The question is which of 10 crystals of space group R32 has a formation energy of −0.5773 eV/atom, within 0.1000 eV/atom. We calculate the formation energy with PBEsol in GPAW 26.7.0, one candidate at a time. Earlier calculations give us the mean nearest-neighbour distance for each candidate. They are collected here:

\begin{tabular}{lr}
\hline
candidate & mean nearest-neighbour distance (Å) \\
\hline
HfZnO3 & 2.0247 \\
SrHfAl2O6 & 1.9585 \\
MgHfAl2O6 & 1.9109 \\
LaRu2BiO6 & 2.0903 \\
Ti2TaN3 & 2.1529 \\
PtMo2 & 2.7480 \\
Zr3Nb3Hg2 & 2.7581 \\
BaHfAl2O6 & 1.9959 \\
GaInS3 & 2.4799 \\
CaHfAl2O6 & 1.9353 \\
\hline
\end{tabular}

For crystals of space group R32, the mean nearest-neighbour distance and the formation energy have mostly risen together in earlier results: a larger mean nearest-neighbour distance, a higher formation energy. That tells us where to look next.

So we try Zr3Nb3Hg2 first, and the formation energy is −0.0842 eV/atom. Too high. We go to a smaller mean nearest-neighbour distance and take PtMo2, whose mean nearest-neighbour distance is 2.7480 Å. That gives −0.1413 eV/atom. The result is above the target, so we pick a crystal with a smaller mean nearest-neighbour distance, namely GaInS3 at 2.4799 Å, and get −0.5806 eV/atom. That is within the tolerance, so this crystal is the one we were looking for, found after three runs.